Here we search among 12 tin-doped crystals for one with a change in volume per atom of 0.77 %, within 0.10 %. Each candidate is calculated in turn with PBEsol in the unnamed plane-wave code. From earlier calculations, the distance to the site's neighbours of each candidate is already known, and the table below lists these values.

```
candidate	crystal structure	defect	mean distance to neighbours (Å)
Sc2O3	C2/m	Sn-doped, cell of 30 atoms	2.1185
Al5SbAs3P	R3m	Sn-doped, cell of 40 atoms	2.5843
Al2SbAs	R3m	Sn-doped, cell of 32 atoms	2.7366
YScAlInO6	R3	Sn-doped, cell of 40 atoms	2.0667
TiNb2Mo4	Fmm2	Sn-doped, cell of 28 atoms	2.9938
Nb4Al3	P6/mmm	Sn-doped, cell of 28 atoms	2.8587
B3BiO6	C2	Sn-doped, cell of 40 atoms	2.0218
TiAl3	Cu3Au type	Sn-doped, cell of 32 atoms	2.8618
ZrAl3	I4/mmm	Sn-doped, cell of 40 atoms	2.9370
BaMgAgGe2	I-4m2	Sn-doped, cell of 25 atoms	2.8114
HfN	rock salt	Sn-doped, cell of 54 atoms	2.2500
ZnSiN2	Pna2_1	Sn-doped, cell of 32 atoms	2.0175
```

Within tin-doped crystals, earlier results show the distances to the site's neighbours and changes in volume per atom mostly moving in opposite directions, with a larger distance to the site's neighbours usually meaning a smaller change in volume per atom. This is what guides our choice.

Our first choice is Sn-doped TiAl3. Its change in volume per atom is 1.53 %. To bring the result down, we choose Sn-doped TiNb2Mo4, whose distance to the site's neighbours is larger at 2.9938 Å. The calculation gives 0.71 %. Its value matches the target of 0.77 % within the tolerance, so this is the crystal the search was meant to find.